## Screening crystals of three elements by minimum direct gap

We screen 11 crystals of three elements for a minimum direct gap of 1.04 eV, with a tolerance of 0.10 eV. Each calculation uses r2SCAN in VASP and treats a single candidate. Known values of the volume per atom, from earlier calculations, are listed for each candidate in the table.

```
candidate,volume per atom (Å³)
AlIn5N6 (P31m),14.6
Hf2Pb3O7 (I4/mmm),14.8
ZrGeO4 (Cmmm),11.2
AlInO3 (P6_3/mmc),10.9
MnSiO3 (R-3),9.5
TiNiSn (half-Heusler),17.2
WMoO6 (Cmm2),14.1
GePb3Te4 (P4/mmm),32.9
AlIn3N4 (Cmmm),11.6
ZrSi3C4 (P3m1),11.8
ScAgSe2 (P2_12_12_1),22.4
```

Earlier results for crystals of three elements show that a larger volume per atom mostly goes with a smaller minimum direct gap. This trend guides the choice of candidates.

AlInO3 is calculated first. The result is 3.34 eV.

Since the value is above the target, we try ScAgSe2, with a larger volume per atom of 22.4 Å³. This gives 1.08 eV.

With this result inside the tolerance, the search identifies this crystal and stops.